Selection of crystals of space group P3m1 that contain nitrogen by minimum direct gap

The aim is to identify, among 9 crystals of space group P3m1 that contain nitrogen, a crystal with a minimum direct gap within 0.1 eV of 1.0 eV. The minimum direct gap is obtained with WC in GPAW for a single candidate at a time. Listed below is the mean nearest-neighbour distance of each candidate, as found in earlier calculations.

```
candidate,mean nearest-neighbour distance (Å)
YScGaN3,2.240
GaBN2,1.657
GaSiCN,1.863
ScInN2,2.107
ScInPN,2.253
InBN2,1.701
AlSiCN,1.853
InSiCN,1.899
AlBN2,1.642
```

Among crystals of space group P3m1 that contain nitrogen, a larger mean nearest-neighbour distance has generally gone together with a smaller minimum direct gap in earlier results, and the search makes use of this. Starting with InSiCN, one obtains a minimum direct gap of 1.5 eV. The value lies above the target. The search therefore turns to ScInN2, whose mean nearest-neighbour distance of 2.107 Å is larger, and obtains 1.4 eV. A larger mean nearest-neighbour distance is called for, as the last value was too high. For YScGaN3, with a mean nearest-neighbour distance of 2.240 Å, the calculation gives 1.8 eV. This runs counter to the guiding tendency: YScGaN3 is further from the target than before. The mean nearest-neighbour distance accounts for the result only in part, and the search continues. A larger mean nearest-neighbour distance is called for, as the last value was too high. For ScInPN, with a mean nearest-neighbour distance of 2.253 Å, the calculation gives 0.9 eV. Since this result is within the tolerance, the crystal in question is the one looked for.